At which biaxial strain in the (0001) plane does the mean nearest-neighbour distance of Ga2SeS (P6_3mc) come to 2.3933 Å, within 0.0007 Å? We determine this with r2SCAN+D3(BJ) in GPAW. Only the settings -1.5, -1, -0.5 and 0 % are open to calculation.

We start at 0 % and obtain 2.3976 Å. So far the result is too high, and stretching a crystal usually moves its atoms apart. The search therefore continues with −1 % and obtains 2.3880 Å.

A linear estimate from the last two runs places the target near −0.45 %. We run at −0.5 %, the closest setting available, and obtain 2.3931 Å. The run at −0.5 % gives 2.3931 Å, which meets the target of 2.3933 Å. The search takes three runs.